Which of 10 crystals that contain zirconium has a Young's modulus of 69.0 GPa, within 6.0 GPa? To answer this, the Young's modulus is computed for each candidate in turn, with PET-OMat-S+D3(BJ) in UPET. For each candidate, the mean nearest-neighbour distance has been determined in earlier calculations:

| candidate | mean nearest-neighbour distance (Å) |
|---|---|
| Zr3Si6Ge3N16 (P1) | 1.7742 |
| ZrPtGe (half-Heusler) | 2.6610 |
| ZrS2 (CdI2 type) | 2.5574 |
| Zr2PtS6 (P-31m) | 2.4604 |
| ZrSO (P2_13) | 2.2535 |
| ZrO2 (P4_2/nmc) | 2.0761 |
| ZrHf2S6 (C2/m) | 2.5384 |
| Li2ZrSeO6 (R3) | 1.8714 |
| MgZrN2 (R-3m) | 2.2292 |
| ZrTiCo2Bi2 (P-4m2) | 2.6173 |

Previous results for crystals that contain zirconium show mean nearest-neighbour distance and Young's modulus varying in opposite directions in most cases, those with a larger mean nearest-neighbour distance having a lower Young's modulus. This was used to direct the search.

The first candidate is ZrO2, with a calculated Young's modulus of 197.3 GPa. Since the result is too high, ZrS2 is chosen next for its larger mean nearest-neighbour distance of 2.5574 Å. Its calculated value is 67.6 GPa. Its value lies within the tolerance, and it is thus the crystal sought.